Among 10 crystals that contain indium, one with an effective electron mass of 0.131 mₑ, within 0.010 mₑ, is wanted. Calculations with TPSS in VASP treat one candidate at a time. Previous calculations supply the band gap for all candidates. They are listed below.

```
candidate,structure,band gap (eV)
AlIn3B2N6,P31m,0.646
AlGaIn2O6,P-6m2,1.818
Al2InAsP2,P3m1,1.454
YInN2,R-3m,1.526
AlGaIn2N4,Pm,0.497
YInN2,R3m,0.611
Sc2AlInN4,R3m,1.015
ScInO3,R32,2.877
ZrIn2PbO6,R32,1.896
GaInN2,Pmc2_1,0.332
```

In earlier results for crystals that contain indium, the band gap and the effective electron mass mostly rise together, so a larger band gap points to a larger effective electron mass. This rule informs the choice.

We begin with Sc2AlInN4, which gives 0.436 mₑ.

The result exceeds the target. We therefore turn to GaInN2, whose band gap of 0.332 eV is smaller. Its value is 0.049 mₑ.

A linear estimate gives a band gap of about 0.477 eV for the target. Of the candidates left, AlGaIn2N4 lies closest, at 0.497 eV. It gives 0.084 mₑ.

A straight line through the last two results puts the target at a band gap of about 0.719 eV. Among the remaining candidates, AlIn3B2N6 comes nearest with 0.646 eV, and it gives 0.129 mₑ.

This value is close enough to the target of 0.131 mₑ. The search among the crystals ends here.